**Crystals that contain lutetium screened for a target density**

The aim is to identify, among 12 crystals that contain lutetium, one whose density equals 11.39 g/cm³ within 0.20 g/cm³. Each candidate is calculated separately in CP2K 2026.2 using PBE. The table below gives the known mean atomic mass for every candidate.

| candidate | structure | mean atomic mass (u) |
|---|---|---|
| Lu2CoRuC2 | Pmmm | 88.99 |
| Lu2CoIrC2 | Pmmm | 104.19 |
| LuAlGa2O6 | R3 | 43.74 |
| LuRh3B | Pm-3m | 98.90 |
| LuScAlBiO6 | R3 | 55.19 |
| LuScTaNbO8 | P2 | 51.81 |
| CsLuS2 | R-3m | 93.00 |
| LuNi5 | P6/mmm | 78.07 |
| Lu2Sn2O7 | C2/m | 63.58 |
| Lu3Ru2 | P6_3/m | 145.41 |
| LuPb2AsS6 | P4/mmm | 85.67 |
| LuSc3Os8 | P3m1 | 152.64 |

The search is guided by earlier results for crystals that contain lutetium: in these, a higher mean atomic mass is mostly accompanied by a higher density.

LuSc3Os8 is taken as the starting candidate, and its density is found to be 15.07 g/cm³. Too high, so Lu2CoIrC2 is tried next, with a lower mean atomic mass of 104.19 u. Its result is 11.53 g/cm³. The deviation from the target is within the tolerance, which identifies this crystal as the one sought.